**ZrHf2O6 (P-3m1): volume per atom against pressure**

At which pressure does the volume per atom of ZrHf2O6 (P-3m1) reach 10.623 Å³, within 0.020 Å³? Calculations with PBEsol in the unnamed code answer this. Runs are possible only at 0, 2.5, 5 and 10 GPa.

The search begins with a run at 0 GPa, which gives 10.736 Å³. The current value is too high. The next setting follows from physics, because pressure lowers the volume per atom. We choose 2.5 GPa. It yields 10.636 Å³. The result lies within the tolerance. No further runs are needed.